**Tuning the transverse strain of YAl2GaN4 (P-42m) by strain along [001] under uniaxial stress**

The aim is the strain along [001] under uniaxial stress that brings the transverse strain of YAl2GaN4 (P-42m) to 0.381 % within 0.040 %. The calculations use PBEsol in VASP 6.6.1. Calculations are available only at -1, -0.5, +0.5 and +1 %.

The first run, at +1 %, gives −0.392 %.

The value so far is too low. Since a crystal that is stretched in one direction usually shrinks across it, the next run used −0.5 %, which gave 0.200 %.

From the last two runs, a linear estimate puts the target at about −0.96 %. The closest available setting is −1 %, which gives 0.402 %.

This value falls within the tolerance, and no further runs are needed.